The volume per atom of Al6Sb3As2P (P3m1) was to be brought to 25.246 Å³, within 0.060 Å³, by choice of the biaxial strain in the (0001) plane. The runs used LDA in SIESTA. Runs were possible only at the following settings: 0, +0.75, +1.5 and +2.25 %.

The search began at 0 %, which gave 25.098 Å³.
The result up to this point was too low, and stretching a crystal usually gives it more volume. The search therefore went on with +0.75 %, which gave 25.375 Å³.
Neither 0 % nor +0.75 %, adjacent among the available settings, gave a result within the tolerance, although 25.246 Å³ lay between their results. Interpolating linearly between the two suggested about +0.40 %. The better result came from +0.75 %, with 25.375 Å³.